**Screening crystals with the Heusler structure for a chosen Young's modulus**

Runs with PET-OMAD-S in UPET are used to find a crystal with a Young's modulus of 57 GPa, within 6 GPa. There are 10 crystals with the Heusler structure to choose from, and they are calculated one at a time. The table shows the volume per atom for each candidate. These values were obtained in earlier calculations.

| candidate | volume per atom (Å³) |
|---|---|
| YCu2Pb | 18.4 |
| Mg2ZnAg | 17.4 |
| LuTlCu2 | 17.3 |
| ScGaCu2 | 14.2 |
| YAu2Sn | 20.8 |
| VAlFe2 | 11.2 |
| Ni2AgSn | 14.0 |
| AgPd2Bi | 17.6 |
| LuRu2Sn | 16.8 |
| MgCdAg2 | 17.8 |

Among crystals with the Heusler structure, a larger volume per atom mostly goes with a lower Young's modulus. The search uses this to pick candidates. AgPd2Bi is calculated first. It gives 64 GPa. This is above the target. The next crystal is MgCdAg2, whose volume per atom of 17.8 Å³ is larger. It gives 60 GPa. The result matches the target of 57 GPa within the tolerance. The search ends with this crystal.